## The effective electron mass of crystals that contain tellurium and the search for a specified value

The task is to identify which of 11 crystals that contain tellurium has an effective electron mass of 0.220 mₑ, within 0.010 mₑ. The effective electron mass is calculated with r2SCAN in GPAW, one candidate at a time.

For each candidate, the minimum direct gap is available from earlier calculations. The values are as follows.

```
candidate,minimum direct gap (eV)
Cs2TeI6 (Fm-3m),1.894
Cd4Te3S (Cm),0.813
BaSrMgTeO6 (F-43m),3.254
Cd6TeSeS4 (P3m1),0.296
Zn2CdTe3 (Cmc2_1),1.579
Sn2TeS3 (C2),1.868
CaCu2GeTe4 (I-42m),0.954
CdPbTe2 (I4/mcm),0.620
Ge2PbTe3 (Immm),0.549
ScAlCdTe4 (I-4),1.855
MgGe2TeO6 (Fm-3m),2.499
```

Earlier results for crystals that contain tellurium show that those with a larger minimum direct gap mostly have a larger effective electron mass. This guides the choice of candidates.

For Cd6TeSeS4, the first candidate, the effective electron mass comes out as 0.120 mₑ. Since the result is too low, the search moves to a larger minimum direct gap. The candidate CaCu2GeTe4, whose minimum direct gap is 0.954 eV, gives 0.520 mₑ. The last two results, joined by a straight line, point to a minimum direct gap of about 0.461 eV. Calculation for the nearest remaining candidate, Ge2PbTe3 with 0.549 eV, returns 0.083 mₑ. A linear estimate from the two latest results gives a minimum direct gap of approximately 0.676 eV. Of the candidates not yet calculated, CdPbTe2 lies nearest at 0.620 eV, and it yields 0.214 mₑ. Accordingly, this is the crystal sought, and the search is concluded.